At which thickness of a film with (110) faces does the surface energy of HfC (rock salt) reach 3.991 J/m², within 0.005 J/m²? This is answered by calculations with LDA in VASP 6.6.1. Only the settings 6.5, 8.1, 9.7 and 11.3 Å can be computed.

We begin at 9.7 Å, which yields 4.088 J/m².

With the value above the target and no trend yet known, the next run is at 6.5 Å. It yields 3.990 J/m². This meets the target: at 6.5 Å, the value is 3.990 J/m². The search took two runs.